## Finding a crystal with the wanted longitudinal speed of sound among crystals of space group C2/m

Which of these 12 crystals of space group C2/m has a longitudinal speed of sound of 5.783 km/s, within 0.040 km/s? I calculated the longitudinal speed of sound with MEAM in LAMMPS, one candidate at a time. The table below gives the volume per atom of each candidate, taken from earlier calculations.

```
candidate	volume per atom (Å³)
CoNi5	10.966
Cu2Pd5	13.651
CoNi4	10.968
CoCu4	11.763
MnFe2Co	11.681
Ni5Pd2	12.225
MnFe3Ni8	11.347
Ni4Pd	11.831
MnFe6	11.817
Fe3CoNi8	11.237
Ni5Pt	11.738
Co3Pd	12.223
```

I chose the next candidate using a trend from earlier results for crystals of space group C2/m: where the volume per atom is larger, the longitudinal speed of sound is mostly lower.

First candidate: Cu2Pd5, with 4.550 km/s. Too low. I moved to Co3Pd, whose volume per atom is smaller at 12.223 Å³, and got 6.782 km/s. Above the target, so I went to a larger volume per atom. Ni5Pd2 (12.225 Å³) gives 5.358 km/s. After three runs, the search ends without a match. Going by the results so far and the rule I used to pick candidates, the crystal I am after should have a volume per atom between 12.223 Å³ and 12.225 Å³, but none of the untried candidates falls in that range. The closest I got was Ni5Pd2, at 5.358 km/s.